### A screen of crystals of space group Imm2 by minimum direct gap

We looked among 11 crystals of space group Imm2 for one whose minimum direct gap came to 1.68 eV, within 0.06 eV, calculating one candidate after another with PBE in the unnamed code.

The table below shows the formation energy for every candidate, taken from earlier calculations.

```
candidate,formation energy (eV/atom)
Si2N2O,-1.57
ScInTeS2,-0.93
ZnCd4S5,-0.68
GaIn2P3,-0.29
ZnCd4Se5,-0.64
Al2InAs3,-0.40
Be3CdHgSe5,-0.57
ZnCd2S3,-0.70
ZnCd4Te5,-0.46
AlGaInAs3,-0.34
CsTlIF2,-1.78
```

This rule held for crystals of space group Imm2 in earlier results: those with a higher formation energy mostly had a smaller minimum direct gap. It shaped the order of the search.

1. The first candidate was ZnCd2S3, with a minimum direct gap of 1.24 eV.
2. Since the value was below the target, Si2N2O was tried next, with a lower formation energy of −1.57 eV/atom. The result was 4.70 eV.
3. Joining the last two results with a straight line suggested a formation energy near −0.81 eV/atom. ScInTeS2, at −0.93 eV/atom, was the nearest remaining choice and gave 1.66 eV.

This was the crystal in question, since its value lay within the tolerance of the target.